The task is to find, among 16 crystals with the fcc structure, one with a Debye temperature of 114.40 K (within 20.00 K). Candidates are calculated one by one using PET-OMAD-S in UPET. For reference, the table below gives the volume per atom of the candidates, taken from earlier calculations.

| candidate | volume per atom (Å³) |
|---|---|
| Au | 16.94 |
| Y | 30.78 |
| Rh | 13.48 |
| Pt | 15.00 |
| Be | 7.92 |
| Ru | 13.37 |
| Pb | 30.06 |
| Ir | 14.03 |
| Re | 14.61 |
| Ag | 16.60 |
| Al | 16.18 |
| Sr | 51.97 |
| Pd | 14.54 |
| Ca | 40.50 |
| Mg | 22.53 |
| Sc | 23.56 |

For crystals with the fcc structure, the volume per atom and the Debye temperature have mostly moved in opposite directions in earlier results. So we pick candidates with that in mind. Candidate one is Mg, which gives 359.73 K. That is above the target. A crystal with a larger volume per atom should help, so Y (30.78 Å³) is next, giving 231.69 K. By a linear estimate, the target needs a volume per atom of about 38.34 Å³. Among the remaining crystals, Ca is closest at 40.50 Å³. Its result is 217.82 K. Since the result is too high, we turn to Sr, which has a larger volume per atom (51.97 Å³). It gives 133.97 K. This crystal meets the target, and we stop.